## Biaxial strain in the (100) plane as a control on the volume per atom of SrNiSnH (P4/nmm)

Using LDA in VASP, the biaxial strain in the (100) plane is varied until the volume per atom of SrNiSnH (P4/nmm) lies within 0.060 Å³ of 18.751 Å³. The available settings were limited to -2.4, -1.2, 0, +1.2 and +2.4 %.

The search begins at 0 %, with a result of 18.089 Å³. The value so far is too low. Since stretching a crystal usually gives it more volume, the next setting is +1.2 %, which gives 18.405 Å³. According to a straight line through the two latest runs, the target should be met near +2.5 %. The nearest setting, +2.4 %, gives 18.711 Å³. That result lies close enough to 18.751 Å³, so no further run is needed.